At which biaxial strain in its plane does the band gap of WMoO6 (single layer) come to 1.171 eV, within 0.020 eV? Runs with LDA in GPAW 26.7.0 were made to find out. Relaxation of the structures had been done with HSE06, ahead of the calculations listed here. Runs were possible only at the following settings: -0.8, 0, +0.8 and +1.6 %.

At 0 %, the first run gave 1.308 eV.

Too high so far. One run alone could not show the direction, and a second was made at +1.6 %, with 1.553 eV.

From the last two runs, a linear estimate pointed to about -0.89 %. At -0.8 %, the nearest setting available, the result was 1.170 eV.

With this the target was reached within the tolerance. The search took three runs in total.